## Finding the biaxial strain in the (0001) plane that gives WS2 (P6_3/mmc) the wanted density

At what biaxial strain in the (0001) plane does the density of WS2 (P6_3/mmc) come to 7.72 g/cm³, within 0.01 g/cm³? This is settled by calculations with VASP using rev-vdW-DF2. Calculations are available only at -0.75, 0, +0.75 and +1.5 %, so the answer has to be drawn from these settings.

The first run, at 0 %, gives 7.63 g/cm³. The result so far was too low, and since stretching a crystal usually lowers its density, the next run used -0.75 %, which gave 7.72 g/cm³. As this result falls within the tolerance around the target of 7.72 g/cm³, the search stopped at this point.